We ask at which biaxial strain in the (11-20) plane the maximum atomic spin moment of LaCeCu2Sn2 (P-3m1) reaches 0.663 μB, within 0.006 μB, and answer with PBE calculations in GPAW 26.7.0. Here the calculation accepts only a few settings, namely -1.5, 0, +1.5 and +3 %.

We begin at 0 %, which gives 0.651 μB. That is too low, and one run does not show which way to go, so we try -1.5 %. It gives 0.617 μB. This step takes us further from the target, so we try +1.5 % on the opposite side. It gives 0.680 μB. The target, 0.663 μB, lies between the results for 0 % and +1.5 %, but neither is within the tolerance. The closest is 0 %, with 0.651 μB. A straight line between the two results reaches the target at about +0.6 %.